Finding a target density among crystals that contain molybdenum

I looked among 10 crystals that contain molybdenum for a density of 8.03 g/cm³, within 0.30 g/cm³. The density was calculated for one candidate after another, with SevenNet-l3i5 in SevenNet.

Below, each candidate is listed with its known mean atomic mass.

```
candidate,structure,mean atomic mass (u)
Fe2MoB4,Immm,35.84
Nb2AlCo7Mo3,R3m,70.24
Sr2MgMoO6,Fm-3m,39.15
AuMo,CsCl type,146.46
TaIr2MoSi2,Pmc2_1,119.58
NbMo3,Cmmm,95.19
WMoN2,Pmc2_1,76.95
Ni2Mo,Immm,71.11
HfW2MoN4,P-6m2,87.27
WMo2O9,Cmmm,43.31
```

I relied on a trend seen in earlier results for crystals that contain molybdenum: where the mean atomic mass is higher, the density is mostly higher as well.

For the first candidate, TaIr2MoSi2, the density is 13.49 g/cm³. That is too high, so I turned next to a crystal with a lower mean atomic mass: Nb2AlCo7Mo3, whose mean atomic mass is 70.24 u. It gives 9.01 g/cm³. Since the result is too high, the next candidate has a lower mean atomic mass. I chose WMo2O9 (43.31 u), which gives 4.62 g/cm³. After three runs, the search ends without a match. From the results so far and the rule that guided the search, I expected the wanted crystal to have a mean atomic mass between 43.31 u and 70.24 u, but none of the untried candidates falls in that range. The closest result was that of Nb2AlCo7Mo3, at 9.01 g/cm³.